The question was which of 11 crystals that contain silver has a bulk modulus of 49.1 GPa, within 2.0 GPa. I calculated the bulk modulus one candidate at a time with PET-MAD-S 1.6 in UPET.

I have listed the formation energy for every candidate below, as known from earlier calculations.

```
candidate          formation energy (eV/atom)
CuAgSn (R-3m)                           0.109
SrAgHSe (P4/nmm)                       -0.941
KSc2AgSe4 (P2/m)                       -1.534
LiGaAg2 (Heusler)                      -0.197
BeAg2PbS4 (I-42m)                      -0.436
AgInTe2 (P-4m2)                        -0.373
Ag3SCl (R3)                            -0.323
AlCu2Ag (P-3m1)                        -0.002
MgCuAg (Imma)                          -0.077
NaAgICl (P4/mmm)                       -1.173
BeAg2GeS4 (I-4)                        -0.566
```

Earlier results for crystals that contain silver show that those with a higher formation energy mostly have a higher bulk modulus as well, so I used that to guide the choice.

The first candidate was NaAgICl, and its bulk modulus came out as 30.5 GPa. The value was below the target. Going to a higher formation energy meant SrAgHSe, at -0.941 eV/atom, which gave 47.3 GPa. So the answer is SrAgHSe, at 47.3 GPa. It took two runs.